The question here is the pressure at which the Grüneisen parameter of Mg2FeH6 (Fm-3m) comes to 1.26, within 0.02. It is answered by calculations with PBEsol in Quantum ESPRESSO. Calculations can be done at 0, 5, 10 and 20 GPa and at no other setting.

At 0 GPa, the first run gives 1.64. A value that is too high at the outermost setting leaves a single direction open. The search therefore continues with 10 GPa and obtains 1.40.

The last two runs, joined by a straight line, point to about 15.8 GPa. At 20 GPa, the nearest setting available, the result is 1.27. With this value the target of 1.26 is met, and no further run is needed.